A crystal with a volume per atom of 11.719 Å³ within 0.600 Å³ is sought among 13 crystals that contain aluminium. The calculations, performed one candidate at a time, employ PET-MAD-S 1.6 in UPET. The table below lists the previously known mean atomic mass of each candidate.

| candidate | structure | mean atomic mass (u) |
|---|---|---|
| Al4SbAsP2 | Pmm2 | 45.82 |
| Al4Ga2In2As5N3 | Pm | 55.85 |
| Al3Sb2P | I-4m2 | 59.24 |
| YScAl2N4 | P2/m | 30.48 |
| Al2GaIn2As5 | C2 | 72.79 |
| GaAlAs2 | Pmc2_1 | 61.64 |
| Sc2AlInN4 | R-3m | 35.97 |
| InAlN2 | P-6m2 | 42.45 |
| Al2Ga3In2BP8 | Pm | 46.96 |
| AlBP2 | P3m1 | 24.93 |
| Al8Sb4As3P | I-4m2 | 59.91 |
| LaTiAlPbO6 | P4_2/mmc | 51.70 |
| Sc2AlGaN4 | Imm2 | 30.33 |

For crystals that contain aluminium, prior data suggest that the mean atomic mass and the volume per atom rise together: a higher mean atomic mass mostly coincides with a larger volume per atom. This relation is used to guide the search.

1. The search starts with YScAl2N4, which gives 10.591 Å³.
2. The result being too low, the search proceeds to Sc2AlInN4, whose mean atomic mass of 35.97 u is higher. It returns 10.858 Å³.
3. From a straight line through the last two results, a mean atomic mass of about 53.67 u is expected to meet the target. The remaining candidate nearest to this is LaTiAlPbO6, at 51.70 u, giving 11.484 Å³.

This identifies the crystal sought, and no further candidates need to be examined.